Task: find which of 14 films that contain aluminium has an electron affinity of 4.01 eV, within 0.08 eV. Electron affinity is calculated one candidate at a time with PBE+D3 in SIESTA. Structural relaxation was done separately, with PBEsol, before these runs. For each candidate, the band gap is available from earlier calculations. The values are as follows.

```
candidate,crystal structure,film,band gap (eV)
Al2In3As5(100),Imm2,6.3 Å,0.5
InAlN2(11-20),P3m1,9.9 Å,1.1
Al3Ga2SbAs4(11-20),R3m,4.1 Å,1.7
Al4GaSb3P2(11-20),R3m,4.2 Å,1.6
AlGa2AsP2(11-20),P3m1,7.8 Å,1.2
LaAlO3(11-20),R-3c,8.0 Å,3.9
AlGa4Sb5(11-20),R3m,8.7 Å,0.7
Al2GaInSb4(010),Cm,8.8 Å,0.7
AlAs(110),zinc blende,14.1 Å,0.8
AlBN2(11-20),R3m,8.5 Å,2.4
GaAlN2(100),Pmn2_1,9.4 Å,2.5
Al2O3(100),C2/m,11.5 Å,4.4
AlInCdO4(11-20),R3m,8.3 Å,1.2
AlGaO3(11-20),R3c,9.8 Å,2.3
```

For films that contain aluminium, earlier results link a larger band gap to a smaller electron affinity in most cases. This trend guides which candidate comes next.

The first candidate is Al4GaSb3P2(11-20), with an electron affinity of 3.54 eV.

AlAs(110) follows, chosen for its smaller band gap of 0.8 eV. Result: 4.39 eV.

The value is too high. AlGa2AsP2(11-20), whose band gap is larger at 1.2 eV, gives 4.07 eV.

The target is met within the tolerance, and this crystal ends the search.